### Screening crystals that contain gallium by minimum direct gap

The task is to find which of 12 crystals that contain gallium has a minimum direct gap of 1.0 eV, to within 0.1 eV. We work through the candidates one by one. The calculations use PBE+D3(BJ) in VASP. Below is the mean nearest-neighbour distance of each candidate. These numbers are from earlier calculations.

```json
[
  {"candidate": "GaCuO2", "structure": "P6_3/mmc", "mean nearest-neighbour distance (Å)": 1.898},
  {"candidate": "GaCuCl4", "structure": "P2/m", "mean nearest-neighbour distance (Å)": 2.397},
  {"candidate": "AlGa4In3Te8", "structure": "P3m1", "mean nearest-neighbour distance (Å)": 2.665},
  {"candidate": "Ga4In4Se7S", "structure": "P3m1", "mean nearest-neighbour distance (Å)": 2.547},
  {"candidate": "GaAgBr4", "structure": "C2/m", "mean nearest-neighbour distance (Å)": 2.590},
  {"candidate": "GaBiCS", "structure": "R3m", "mean nearest-neighbour distance (Å)": 2.136},
  {"candidate": "Al2GaB3N6", "structure": "Cm", "mean nearest-neighbour distance (Å)": 1.610},
  {"candidate": "GaIn5Se4S2", "structure": "Cm", "mean nearest-neighbour distance (Å)": 2.550},
  {"candidate": "Mg3Ga2Cl2O5", "structure": "I4/mmm", "mean nearest-neighbour distance (Å)": 2.140},
  {"candidate": "Ga2B4P3N3", "structure": "Amm2", "mean nearest-neighbour distance (Å)": 1.665},
  {"candidate": "GaIn2Se3", "structure": "C2/m", "mean nearest-neighbour distance (Å)": 2.597},
  {"candidate": "GaAlP2", "structure": "P3m1", "mean nearest-neighbour distance (Å)": 2.357}
]
```

I used a trend from earlier results for crystals that contain gallium. In these, a larger mean nearest-neighbour distance mostly comes with a smaller minimum direct gap.

The search begins with Mg3Ga2Cl2O5. Its minimum direct gap is 2.2 eV. The value is too high, so the next crystal needs a larger mean nearest-neighbour distance. We try GaIn2Se3 (2.597 Å) and get 1.0 eV. This is within the tolerance. So this crystal is the one, found after two runs.